Goal: find, among 10 crystals of four elements, one with a band gap of 0.6 eV (±0.1 eV). Each candidate is calculated in turn with PBE in GPAW 26.7.0 with local orbitals. Geometries come from an earlier relaxation with PBEsol.

Known mean atomic mass of each candidate:

```
candidate,mean atomic mass (u)
YTi2AgO6 (Pmn2_1),38.9
Mg3ZnGe4Te12 (Pm),98.0
SnGeSiC (P3m1),57.9
Ge2Bi2Te3Se2 (Cm),122.7
SrCaTi2O6 (Pmm2),31.9
TaCu3As2I2 (Imm2),96.9
AlGaInN3 (Cmc2_1),42.3
Fe4Sb3AsS4 (P1),66.0
AlGaIn2As4 (P3m1),78.3
AlGaIn2O6 (P-6m2),42.2
```

Earlier results for crystals of four elements show that a higher mean atomic mass mostly goes with a smaller band gap, which guides the choice here. First up: TaCu3As2I2, giving 0.0 eV. Fell short. Next, AlGaIn2As4, whose mean atomic mass is lower at 78.3 u, gives 0.0 eV. Too low. A lower mean atomic mass should help, so the next candidate is Fe4Sb3AsS4, with a mean atomic mass of 66.0 u. It gives 0.6 eV. That is the one, so no further candidates need to be checked.